At which biaxial strain in its plane does the ionisation energy of SiP (single layer) come to 6.07 eV, to within 0.01 eV? This question is addressed through LAK calculations carried out in VASP. Only the settings -2, -1, 0, +1 and +2 % are open to calculation in the present work.

The initial run was made at +2 % and produced 6.01 eV. The starting setting was the most extreme one available. Its value fell short of the target. Settings on the far side do not exist, so the search moved the other way. With 0 %, the value is 6.07 eV. The search is therefore complete, having required two runs in total.